Among 8 crystals that contain cadmium, one is sought whose band gap lies within 0.1 eV of 1.1 eV. The band gap is obtained candidate by candidate from rev-vdW-DF2 calculations in Quantum ESPRESSO 7.5. All structures used here had first been relaxed with PBEsol. The mean atomic mass of each candidate is already known and is listed below.

```json
[
  {"candidate": "CdCN2 (R-3m)", "mean atomic mass (u)": 38},
  {"candidate": "Mg2CdS3 (Cmc2_1)", "mean atomic mass (u)": 43},
  {"candidate": "CaCd2 (P6/mmm)", "mean atomic mass (u)": 88},
  {"candidate": "CdS (wurtzite)", "mean atomic mass (u)": 72},
  {"candidate": "CdN2 (I4/mmm)", "mean atomic mass (u)": 47},
  {"candidate": "Cd3Te2Se (Imm2)", "mean atomic mass (u)": 112},
  {"candidate": "ZnCd3S4 (Cm)", "mean atomic mass (u)": 66},
  {"candidate": "Cd4CuAs3 (P-6m2)", "mean atomic mass (u)": 92}
]
```

In earlier results for crystals that contain cadmium, those with a higher mean atomic mass have mostly shown a smaller band gap. The search makes use of this.

Cd3Te2Se is taken first. Its band gap is 0.4 eV. With the result below the target, Cd4CuAs3 follows, having a mean atomic mass of 92 u, which is lower. Its result is 0.0 eV. Contrary to the rule of thumb, Cd4CuAs3 lies further from the target, which shows that the mean atomic mass is not all that counts. With the result below the target, ZnCd3S4 follows, having a mean atomic mass of 66 u, which is lower. Its result is 1.2 eV. The result falls within the tolerance of the target, so this is the crystal being sought.